The task is to find the biaxial strain in the (100) plane giving Si7Sn (Pm) a maximum zone-centre phonon frequency without LO shift of 477 cm⁻¹, to within 1 cm⁻¹. Runs are done with PBE in the unnamed code. Calculations can be run at -0.75, 0, +0.75 and +1.5 % and at no other settings.

We start at 0 % and obtain 487 cm⁻¹. This is too high, and one run does not show which way to go, so a second run follows at +0.75 %. It gives 482 cm⁻¹. The last two runs, joined by a straight line, point to about +1.50 %. The nearest setting available is +1.5 %, which gives 477 cm⁻¹. The result meets the target of 477 cm⁻¹ within tolerance, and the search is complete.